The goal is to find the share of Cu replaced by Ga at which the lattice parameter a for CuO (wurtzite) comes to 3.14 Å, within 0.01 Å. I ran LDA calculations in VASP at several settings. Only 0, 5.56, 12.5 and 25 % are available as settings for the runs, so intermediate values can't be checked directly.

At 0 %, the first calculation comes out at 3.04 Å.

That first value was too low, and because it came from the setting at the edge of the range, there's just one direction left to try. 5.56 % came next and gave 3.06 Å.

From the last two runs, a linear estimate gives about 27.8 %. The next run is at 25 %, the closest setting available, and it gives 3.14 Å.

That's within the tolerance, so the search is done.